# The Young's modulus of crystals that contain tungsten: a targeted search

The question addressed here is which of 9 crystals that contain tungsten reaches a Young's modulus of 326.39 GPa, allowing a deviation of 8.00 GPa. Candidates were calculated singly with PET-OMAD-S in UPET 0.3.1.

The following table lists the formation energy of each candidate, taken from earlier calculations.

```
candidate  structure  formation energy (eV/atom)
Hf3WCN3         P4mm                       -1.27
TaWCN             Cm                       -0.70
TaCuW2         F-43m                        0.24
HfWMoC3         P3m1                       -0.28
TaW2N3           R32                       -0.68
HfW2Si6         C222                       -0.44
W3Mo5           C2/m                        0.00
AlW2N       P6_3/mmc                       -0.11
WAs2            C2/m                       -0.11
```

For crystals that contain tungsten, earlier results indicate that the Young's modulus is mostly lower where the formation energy is higher. The choice of candidates follows this tendency.

For TaCuW2, the first candidate, the calculated Young's modulus is 103.73 GPa. As the result falls short of the target, the search moves to a lower formation energy. The next candidate, HfW2Si6 (-0.44 eV/atom), yields 304.81 GPa. Linear estimate from the last two points: target at a formation energy of about -0.51 eV/atom. Closest remaining candidate: TaW2N3, at -0.68 eV/atom. Result: 409.71 GPa. The search ends here without a match. Going by the results so far and the rule that guided the search, the wanted crystal should have a formation energy between -0.68 eV/atom and -0.44 eV/atom, but none of the untried candidates falls in that range. The closest result was that of HfW2Si6, at 304.81 GPa.